Search among 10 crystals of space group P1 for a band gap of 2.96 eV, tolerance 0.10 eV. Method: PBEsol in GPAW, one candidate per run. The crystal structures were relaxed beforehand with PBE.

Candidates and their known mean atomic mass:

```
candidate     mean atomic mass (u)
YInSiGeO7                       38
ZrSi2SnO8                       33
Li3VTe4O12                      39
LaYTa2O8                        60
Ni4SbAsP2S4                     52
Al7Sb3As3P                      58
HgCdTe2                        142
Al3GaIn2P2N4                    42
W2MoSi5Ge                       75
Mg4Hf2SiSnN8                    45
```

For crystals of space group P1, earlier results show a trend: those with a higher mean atomic mass mostly have a smaller band gap. The search uses this.

Ni4SbAsP2S4 is calculated first and gives 0.00 eV. The value falls short. A crystal with a lower mean atomic mass should help. ZrSi2SnO8, at 33 u, gives 3.21 eV. By a straight line through the last two results, the target lies near 34 u in mean atomic mass. YInSiGeO7 is closest at 38 u. It gives 3.03 eV. This crystal fits the target 2.96 eV. The search ends here, after three runs.